This example asks at which biaxial strain in the (100) plane the density of AlGaO3 (Cm) equals 4.64 g/cm³, to within 0.01 g/cm³. We answer it by calculations in MACE with MACE-MPA-0. Calculations are available only at the following settings: -0.75, 0, +0.75 and +1.5 %.

The first run, at 0 %, gives 4.67 g/cm³.

The value so far is too high. Since stretching a crystal usually lowers its density, the next setting should lie on the side this indicates, so we try +0.75 %. It gives 4.64 g/cm³. That is close enough to 4.64 g/cm³, and the search stops after two runs.